### Finding the pressure that gives Al3In3Sb3As2P (Cm) a wanted band gap

Question: what pressure gives Al3In3Sb3As2P (Cm) a band gap of 0.649 eV, within 0.004 eV? Runs at several settings with mBJ in VASP answer it. All structures used here come from an earlier relaxation with PBEsol. The available settings are 0, 0.5, 1, 1.5 and 2 GPa. Runs at other values are not possible.

We start at 0 GPa and obtain 0.622 eV. First run: extreme setting, value too low. Only the settings on one side remain, so 1 GPa comes next. Result: 0.676 eV. Drawing a straight line through the last two points puts the target near 0.50 GPa. We run at 0.5 GPa, the closest setting, and get 0.652 eV. This is within the tolerance, so the search stops here.